The task is to find the biaxial strain in the (001) plane at which Zr3HfIn6Au6 (I-42m) has a density of 11.975 g/cm³, within 0.010 g/cm³. The calculations use PBE in the unnamed code. Runs are possible only at -2.4, -1.6, -0.8 and 0 %.

At 0 %, the first calculation gives 11.776 g/cm³.

So far the value is too low. It is known that stretching a crystal usually lowers its density. This points to -1.6 % as the next setting. The result is 11.934 g/cm³.

The last step went the right way, but not far enough. The next run goes further, to -2.4 %. It gives 12.001 g/cm³.

The results for -2.4 % and -1.6 % lie on either side of 11.975 g/cm³. These are neighbouring settings. Neither falls within the tolerance. The closer result comes from -2.4 %: 12.001 g/cm³. A straight line between them would reach 11.975 g/cm³ near -2.09 %.